### Adjusting pressure to obtain a given lattice parameter c for GeSn2C (Pmn2_1)

This section determines the pressure at which GeSn2C (Pmn2_1) attains a lattice parameter c of 5.491 Å, within 0.005 Å, using PBEsol calculations carried out in VASP 6.6.1. Calculations are available at 0, 1, 2 and 3 GPa and at no other settings.

The search opens with a run at 2 GPa, which gives 5.456 Å. The value so far is too low. Since pressure usually shortens the lattice parameters, the next setting is 0 GPa, which gives 5.505 Å. Fitting a straight line to the last two runs gives an estimate of about 0.6 GPa for the target. With 1 GPa as the nearest available setting, the result is 5.479 Å. Between 0 GPa and 1 GPa, two adjacent settings, the target of 5.491 Å is passed, but both results miss it by more than the tolerance. Of these, 1 GPa comes nearest, at 5.479 Å. Linear interpolation places the target at about 0.5 GPa.